### Finding the biaxial strain in the (0001) plane that gives CoIr2 (CdI2 type) a chosen Fermi velocity

We want to find the biaxial strain in the (0001) plane at which the Fermi velocity of CoIr2 (CdI2 type) reaches 4.397 ×10⁵ m/s, within 0.010 ×10⁵ m/s. To answer this, we run LDA calculations in SIESTA. Before these calculations, the structures were relaxed with a different method, PBEsol. We are restricted here to a fixed set of settings, namely 0, +1, +2 and +3 %.

Our starting point is 0 %. There the result is 4.521 ×10⁵ m/s.

Too high at the first, end-of-range setting. That leaves settings on one side only. The next, +1 %, gives 4.468 ×10⁵ m/s.

A straight line through the last two runs reaches the target at about +2.3 %. The nearest setting available is +2 %, which gives 4.397 ×10⁵ m/s.

That lies close enough to the target of 4.397 ×10⁵ m/s, and the search is complete after three runs.